**Biaxial strain in the (010) plane as a control on the volume per atom of ZrTiN2 (Cmmm)**

Calculations with PBEsol in Quantum ESPRESSO are used to determine the biaxial strain in the (010) plane at which ZrTiN2 (Cmmm) has a volume per atom of 10.740 Å³, to within 0.010 Å³. No settings other than -1, -0.5, 0, +0.5 and +1 % were considered in the runs.

Starting at 0 %, the result is 10.597 Å³.

The current value is too low, and the physics offers a clear guide here: stretching a crystal usually gives it more volume. Following this, the search turns to +1 %, where the value is 10.737 Å³.

The value falls within the tolerance, and the search stops here, having used two runs.